## Finding the share of Te replaced by Se that gives PdTe2 (Pa-3) the volume per atom we want

We want the share of Te replaced by Se at which the volume per atom of PdTe2 (Pa-3) reaches 19.9 Å³, within 0.2 Å³, and we find it with PET-OMAD-S calculations in UPET. The settings we can actually compute are 0, 37.5, 50, 87.5 and 100 %, and that is the full list.

We begin with 37.5 %, which gives 22.1 Å³. That lands above the target. To see which way to go, we run a second time at 50 % and get 21.5 Å³.

Fitting a straight line to the last two results, we land at roughly 83 %. The closest setting is 87.5 %, and there we get 19.9 Å³. We are within the tolerance now, so we can stop. In total it takes three runs.

The table below lists every run from above, in the order we ran them.

```
share replaced (%)  volume per atom (Å³)
37.5                                22.1
50                                  21.5
87.5                                19.9
```